**The strain along [001] under uniaxial stress at which Ba2LaCu3O7 (Pmmm) reaches a desired density**

We look for the strain along [001] under uniaxial stress that brings the density of Ba2LaCu3O7 (Pmmm) to 6.40 g/cm³, within 0.01 g/cm³, using PBE calculations in VASP. Each candidate setting must come from this list: -3, -2, -1 and 0 %.

At −2 %, the calculation returns 6.47 g/cm³. So far the result is too high, and physics points the way: stretching a crystal usually lowers its density. The search therefore tries 0 % and obtains 6.40 g/cm³. This result lies close enough to the target of 6.40 g/cm³, and the search ends after two runs.